For SnAs (rock salt), runs with PBEsol in Quantum ESPRESSO 7.5 were used to locate the pressure that gives a volume per atom of 22.447 Å³ ± 0.060 Å³. Results exist for the settings 0, 1, 2, 3 and 4 GPa only. Intermediate settings were not computed.

The run at 0 GPa, the first of the series, gives 23.292 Å³. As pressure lowers the volume per atom, and the value obtained so far was too high, the search continued with 1 GPa. The result was 22.955 Å³. The direction was correct, but the target was not yet reached. At 2 GPa, the result is 22.670 Å³. On a straight line through the last two results, the target lies at approximately 2.8 GPa. At 3 GPa, the closest available setting, the value is 22.415 Å³. The result is close enough to 22.447 Å³, so no further runs are needed. The search took four runs.